Aim: find the thickness of a film with (10-10) faces at which Hf (hcp) has a density of states near the Fermi level of 1.30 states/eV per atom, within 0.01 states/eV per atom. Method: PBE, run in CP2K 2026.2. Calculations are limited to 8.3, 11.1, 13.9 and 16.6 Å.

A first run is made at 13.9 Å. It gives 1.19 states/eV per atom. That is too low, and one run does not show which way to go. A second run at 11.1 Å gives 1.30 states/eV per atom. That is within the tolerance, so the search ends here.